### Share of Cl replaced by S required for a given maximum gap near the Fermi level of CaCl2 (Pnnm)

The target is a maximum gap near the Fermi level of 3.419 eV for CaCl2 (Pnnm), to within 0.060 eV. The setting varied is share of Cl replaced by S, and each run uses PBE in SIESTA 5.4.2. The geometries used here come from an earlier relaxation with PBEsol. Of all possible settings, only 0, 6.25, 12.5 and 25 % are covered by calculations.

The first run, at 6.25 %, gives 3.802 eV. Since one run cannot show the direction, a second is made at 12.5 % after this high value. It returns 3.527 eV. The last step went the right way but not far enough, so the next run goes further, to 25 %. It gives 3.380 eV. That result meets the target of 3.419 eV within the tolerance, so no further runs are needed. Interpolation between the runs places an exact 3.419 eV at roughly 21.68 %.